# Matching a target elastic constant C11 within crystals that contain aluminium

To find which of 10 crystals that contain aluminium has an elastic constant C11 of 40.7 GPa within 9.0 GPa, candidates are calculated one at a time with PET-MAD-S 1.6 in UPET 0.3.1.

Earlier calculations give the formation energy of each candidate, as listed below.

```
candidate   structure  formation energy (eV/atom)
Y4AlN5           R-3m                       -1.76
AlInSbN           R3m                       -0.10
Al7Tl            R-3m                        0.14
Al6CuIr         P-6m2                       -0.33
Al6SbAs3N2       P3m1                       -0.43
Al2BiAs          P3m1                       -0.22
AlRu        CsCl type                       -0.71
Nb6AlIn          Pm-3                       -0.14
Al2GaBN4        I-42m                       -1.16
AlTlBi2        P4/mmm                        0.17
```

Earlier results for crystals that contain aluminium show that those with a higher formation energy mostly have a lower elastic constant C11. This guides the choice of the next candidate.

For the first candidate, Al6SbAs3N2, the result is 107.2 GPa. The result is above the target. The next candidate, AlInSbN, has a higher formation energy of -0.10 eV/atom and gives 101.2 GPa. To bring the value down, a crystal with a higher formation energy is chosen: AlTlBi2, at 0.17 eV/atom. It gives 37.3 GPa. That matches the target of 40.7 GPa, and the search stops with this crystal.